The aim of this search is to identify, among 16 crystals of space group P-3m1, one whose effective electron mass equals 0.93 mₑ to within 0.06 mₑ. Each candidate was calculated individually with GPAW 26.7.0 at the PBE level. Earlier calculations provide the minimum direct gap for every candidate. These values are collected in the following table.

| candidate | minimum direct gap (eV) |
|---|---|
| K2PtC2 | 1.001 |
| LaAl2BiO6 | 2.506 |
| K3I2Br | 3.798 |
| Ag3I2Br | 0.957 |
| InTl2AgCl6 | 2.778 |
| Ba3Zr2HfO9 | 3.480 |
| Lu2GaInO6 | 1.046 |
| RbAgI2 | 2.243 |
| BaCaRe2H18 | 3.544 |
| Sr3Ti2SnO9 | 2.619 |
| CsAg3O2 | 1.484 |
| CaMg2Bi2 | 0.509 |
| CaMg2As2 | 1.549 |
| CaMg2Sb2 | 1.419 |
| RbAg3O2 | 1.407 |
| Ti2SnPb3O9 | 2.551 |

Previous results for crystals of space group P-3m1 show a general tendency for the effective electron mass to be larger when the minimum direct gap is larger, and candidates were chosen with this in mind.

1. We began with Ag3I2Br, obtaining an effective electron mass of 0.17 mₑ.
2. Being below the target, this result points to a larger minimum direct gap. Ti2SnPb3O9, with 2.551 eV, was therefore calculated next and gives 0.89 mₑ.

This crystal meets the requirement, and no further candidates were examined.